# Search for a given substitution energy among point defects in crystals that contain indium

The aim is to identify, among 9 point defects in crystals that contain indium, a crystal whose substitution energy is 6.2 eV within 0.1 eV. Calculations with r2SCAN in the unnamed code are performed on one candidate at a time.

The table below lists the change in volume per atom of every candidate, taken from earlier calculations.

```
candidate    crystal structure                                                               defect  change in volume (%)
Sc2InN3                   Immm                                           Ge-doped, cell of 30 atoms                 5.817
Sc3Zn2InO8                  Cm                                           Zr-doped, cell of 28 atoms                 1.391
In4CuAg3Te8                P-4                                           Ge-doped, cell of 32 atoms                -0.415
InRh                 CsCl type                                           Cd-doped, cell of 32 atoms                -0.150
InPd3                   I4/mmm                                           Mg-doped, cell of 32 atoms                -0.530
AlIn5N6                   P3m1                                            C-doped, cell of 36 atoms                 0.438
Ga2InAs2P                 P3m1                                           Mg-doped, cell of 24 atoms                 1.104
InTlP2                      Cm  Si-doped, −2% biaxial strain in the (11-20) plane, cell of 36 atoms                -0.653
Y3Sc2InN6                 P3m1                                           Hf-doped, cell of 36 atoms                -1.311
```

For point defects in crystals that contain indium, the change in volume per atom and the substitution energy have been found to rise together in most cases, which informs the selection of the next candidate. Starting with Mg-doped InPd3, the calculated substitution energy amounts to 0.2 eV. The value lies below the target. The next candidate is therefore Ge-doped Sc2InN3, with a larger change in volume per atom of 5.817 %, and its calculation yields 6.2 eV. This crystal thus satisfies the condition of the search, which ends here.